I want to find the thickness of a film with (311) faces at which NiSi2 (fluorite) has a mean nearest-neighbour distance of 2.286 Å, within 0.001 Å. For this, I run PBEsol calculations in the unnamed code. I can run the calculations only at the following settings: 4.9, 9.8, 14.6 and 19.5 Å.

My first calculation is at 14.6 Å, with a result of 2.292 Å. The result exceeds the target. To see which way to move, I make a second run at 9.8 Å, which gives 2.286 Å. The result lies within the tolerance. I end the search after two runs.